We want to find the share of Na replaced by Li at which NaYS2 (R-3m) has a volume per atom of 21.3 Å³, give or take 0.1 Å³. To get there, we run PBEsol in VASP 6.6.1. Keep in mind that the choices are 0, 33.3, 66.7 and 100 %. We can't do a run at any other setting.

Our first run is at 100 %, and it comes out at 19.6 Å³. Here the first run already used the outermost setting and landed too low. With only one side left to try, we take 66.7 %, and the result is 20.5 Å³. The linear estimate from the last two runs puts the target at about 37 %. At 33.3 %, the nearest option, we get 21.3 Å³. At 33.3 % the result is 21.3 Å³, within range of 21.3 Å³. We're done after three runs.